We searched for the pressure that brings the band gap of ZnS (zinc blende) to 2.58 eV within 0.02 eV, using PBEsol in FLEUR. The possible settings are 0, 3, 6, 9 and 12 GPa, and no others.

At 0 GPa, the starting value is 2.11 eV. Since the first run was already at an end of the range and came out too low, all remaining settings lie on one side. 6 GPa is next and gives 2.40 eV. From a straight line through the last two runs, the estimate is 9.7 GPa. The run at 9 GPa, nearest to it, gives 2.52 eV. Still short of the target after the last step, we go further to 12 GPa, which yields 2.63 eV. The search ends without a match. The target, 2.58 eV, lies between the results for the neighbouring settings 9 GPa and 12 GPa, yet both miss it by more than the tolerance. 12 GPa comes closest, at 2.63 eV. Linear interpolation puts the target near 10.6 GPa.